I want to know at which biaxial strain in its plane the film height of ZrTiTe4 (single layer) comes to 3.520 Å, within 0.008 Å. To find out, I run PBE calculations in GPAW. The settings at which I am able to carry out runs are -1.2, 0, +1.2 and +2.4 %.

My first run is at +1.2 %. The result is 3.539 Å. The value so far is too high, but I do not yet know which way to go. A second run at +2.4 % gives 3.498 Å. Between the neighbouring settings +1.2 % and +2.4 % the result passes 3.520 Å, but neither of them comes within the tolerance. Of the two, +1.2 % is closer, giving 3.539 Å. If I draw a straight line between them, it meets the target at roughly +1.8 %.